For 12 single layers, the ionisation energy is computed one by one with HSE06 using VASP, until a value of 8.1 eV within 0.1 eV is found. Prior to these calculations, all structures were relaxed using r2SCAN. In the following table, the band gap known from earlier calculations is shown for each candidate.

```
candidate	band gap (eV)
CrPS4	2.384
CaMg2Cl6	7.104
Pt3Te4S2	0.870
BiAs5Te7Se2	0.897
Bi2Sb4Se9	1.009
Mo2TeSe2S	1.871
Zn3NiBr8	3.571
B2SbN	0.901
CoCl2	4.133
ZrS3	2.074
CrAsS4	1.652
PtS2	2.673
```

Earlier results for single layers show that a larger band gap mostly goes with a higher ionisation energy. This is used to guide the choice of candidates. The first candidate is CrPS4, and its ionisation energy comes out as 6.6 eV. As the value lies below the target, CoCl2 is selected, having a larger band gap of 4.133 eV. It gives 8.1 eV. The target, 8.1 eV, is met by this crystal, which is therefore the one sought.